## Screening point defects in crystals that contain sulfur by change in volume per atom

The task is to find which of 11 point defects in crystals that contain sulfur has a change in volume per atom of 4.285 %, to within 0.200 %. We work through the candidates one by one. The calculations use PBE+D3(BJ) in VASP. Below is the distance to the site's neighbours of each candidate. These numbers are from earlier calculations.

| candidate | crystal structure | defect | mean distance to neighbours (Å) |
|---|---|---|---|
| W3MoSeS7 | P3m1 | 14.3% Sb | 2.8851 |
| BiSBr | Pnma | I-doped, cell of 24 atoms | 3.0939 |
| Ga4Se3S | P3m1 | Sb-doped, cell of 32 atoms | 2.6116 |
| Sb2S3 | Pnma | 4.17% P | 2.6073 |
| PtSn2S6 | P-3m1 | N-doped, cell of 36 atoms | 2.1382 |
| W3MoSe3S5 | Cm | 10% P | 2.4209 |
| TaWSe2S2 | P3m1 | Sc-doped, cell of 24 atoms | 2.5759 |
| Ga2In2Se3S | P3m1 | Hg-doped, cell of 32 atoms | 2.6353 |
| VMoSe2S2 | P3m1 | Br-doped, cell of 24 atoms | 2.5776 |
| TiSnTeS3 | P3m1 | 16.7% P, −0.5% biaxial strain in the (0001) plane | 2.6550 |
| NbWSe2S2 | P-6m2 | Br-doped, cell of 24 atoms | 2.6237 |

Earlier results for point defects in crystals that contain sulfur show a trend. Those with a larger distance to the site's neighbours mostly have a larger change in volume per atom. I used this to choose the next candidate.

1. For Sb2S3 with 4.17% P, the first candidate, we get -0.292 %.
2. That value is too low. We move to a larger distance to the site's neighbours and take I-doped BiSBr, whose distance to the site's neighbours is 3.0939 Å. The result is 4.167 %.

I-doped BiSBr meets the target of 4.285 % with 4.167 %. This took two runs.